For YBiSeO2 (Cmcm) I look for the biaxial strain in the (100) plane that brings the band gap to 2.599 eV within 0.010 eV. The runs are TASK calculations done in VASP 6.6.1. Before these calculations I relaxed the crystal structures with a different method, HSE06. For this question I am restricted to runs at -1.2, 0, +1.2 and +2.4 %.

The first run, at −1.2 %, gives 2.674 eV. I began at an extreme setting, and the value came out too high. That leaves the settings on a single side, and of these I take 0 % next. The result is 2.599 eV. This result lies close enough to 2.599 eV, and the search ends after two runs.